At what biaxial strain in the (001) plane does the strain normal to the plane of Sn3Pb5Se8 (P2/m) come to -1.4 %, within 0.1 %? I answered this with PBEsol calculations in VASP. For this part of the report, the only settings that could be modelled were -2, -1, +1 and +2 %.

The first run, at +1 %, gives -0.7 %.

It is known that a crystal that is stretched in a plane usually gets thinner across it. As the result up to this point was too high, this pointed towards +2 %, which gave -1.4 %.

The result is within the tolerance of the target, so the search finished after two runs.